Sought: the pressure that gives Ga2Au (antifluorite) a mean nearest-neighbour distance of 2.636 Å, within 0.005 Å. All runs were made with PBE+D3 in CP2K. No settings other than 0, 2.5, 5 and 10 GPa were considered in the calculations.

The search is started at 0 GPa, where 2.645 Å is obtained.

The next run used 2.5 GPa, which gave 2.621 Å. This setting was chosen on the side indicated by physics, since pressure usually brings the atoms closer together and the preceding value was too high. The closest result, 2.645 Å, was obtained with 0 GPa, but it lies outside the tolerance, as does the result for the other neighbouring setting. Of the two settings, 0 GPa and 2.5 GPa, neither reaches 2.636 Å, which lies between their results. Linear interpolation gives about 0.9 GPa.